At what biaxial strain in the (0001) plane does the strain normal to the plane of ZrTiN2 (P-6m2) come to 0.7 %, give or take 0.1 %? This search answers the question with SCAN calculations run in VASP 6.6.1. Runs are available at -1.5, -0.75, +0.75 and +1.5 % and at no other settings.

A first calculation at -0.75 % returns 0.4 %.

The value obtained so far is too low. Since a crystal that is stretched in a plane usually gets thinner across it, the next run uses -1.5 %, which gives 0.7 %.

So -1.5 % is the setting we were looking for. It gives 0.7 %, close enough to 0.7 %.